Which of 11 films with (010) faces that contain tungsten has a surface energy of 3.66 J/m², within 0.10 J/m²? Candidates were calculated one after another with SevenNet-0 in SevenNet.

The mean nearest-neighbour distance of each candidate, known from earlier calculations, is listed in the following table.

<table>
<tr><th>candidate</th><th>crystal structure</th><th>film</th><th>mean nearest-neighbour distance (Å)</th></tr>
<tr><td>VW3Si8(010)</td><td>Immm</td><td>11.8 Å</td><td>2.56</td></tr>
<tr><td>TaNbW2Mo2(010)</td><td>Amm2</td><td>4.5 Å</td><td>2.61</td></tr>
<tr><td>NbWSi4(010)</td><td>Cmmm</td><td>8.0 Å</td><td>2.59</td></tr>
<tr><td>TaW6(010)</td><td>Fmmm</td><td>4.5 Å</td><td>2.52</td></tr>
<tr><td>VW(010)</td><td>Cmmm</td><td>8.8 Å</td><td>2.62</td></tr>
<tr><td>WMo(010)</td><td>Cmmm</td><td>6.7 Å</td><td>2.71</td></tr>
<tr><td>WMoSi4(010)</td><td>Cmmm</td><td>11.8 Å</td><td>2.57</td></tr>
<tr><td>NbW(010)</td><td>Cmmm</td><td>15.9 Å</td><td>2.75</td></tr>
<tr><td>ZrWSi2(010)</td><td>Pmc2_1</td><td>10.0 Å</td><td>2.55</td></tr>
<tr><td>WMo3(010)</td><td>Cmmm</td><td>4.4 Å</td><td>2.50</td></tr>
<tr><td>WP2(010)</td><td>Cmc2_1</td><td>11.1 Å</td><td>2.28</td></tr>
</table>

The choice of the next candidate was based on earlier results for films with (010) faces that contain tungsten, in which a larger mean nearest-neighbour distance mostly accompanies a higher surface energy.

We began with WMo3(010), whose surface energy comes out as 2.48 J/m². Being too low, the value calls for a larger mean nearest-neighbour distance. For VW(010), with 2.62 Å, the result is 3.69 J/m². The search among crystals stopped here, with the sought crystal identified after two runs.